How we set the mean nearest-neighbour distance of HfTiPtSe6 (P3m1) by changing the biaxial strain in the (0001) plane

We wanted to find the biaxial strain in the (0001) plane at which HfTiPtSe6 (P3m1) had a mean nearest-neighbour distance of 2.6004 Å, give or take 0.0020 Å. For that we ran PBE+D3(BJ) in VASP 6.6.1. Only the settings 0, +1.5, +3 and +4.5 % are admissible for the calculations.

We started at 0 % and got 2.5783 Å. Since stretching a crystal usually moves its atoms apart, and our value was too low, we went to +1.5 % next. It came out at 2.5894 Å.

From the last two runs, a linear estimate gave about +3.0 %. We could not run exactly there, so we took +3 % and got 2.6011 Å. This was close enough to 2.6004 Å, so no further runs were needed.